### Which of the crystals of space group Cc reaches the wanted mean nearest-neighbour distance

Calculations with PET-OMat-S+D3(BJ) in UPET 0.3.1 are used to find which of 11 crystals of space group Cc has a mean nearest-neighbour distance of 2.4506 Å. Candidates are taken one by one, and a deviation of up to 0.0100 Å is accepted. The candidates and their known mean atomic masses are as follows.

| candidate | mean atomic mass (u) |
|---|---|
| Ga3As2P | 65.00 |
| Al2GaAs3 | 58.08 |
| MgInSiN3 | 34.87 |
| AlGa2P3 | 43.23 |
| Al2GaP3 | 36.10 |
| Ga4BiSb3 | 106.64 |
| Al2S3 | 30.03 |
| GaIn2As3 | 87.35 |
| Cd4GeS6 | 64.97 |
| Ga2Se3 | 75.27 |
| GaCuSeS | 61.08 |

Earlier results for crystals of space group Cc show that those with a higher mean atomic mass mostly have a larger mean nearest-neighbour distance. This guides the choice of the next candidate.

AlGa2P3 is calculated first. The result is 2.3568 Å. Too low. The search moves to a higher mean atomic mass and takes Al2GaAs3 (58.08 u). Its result is 2.4548 Å. That settles it: this is the crystal that was looked for.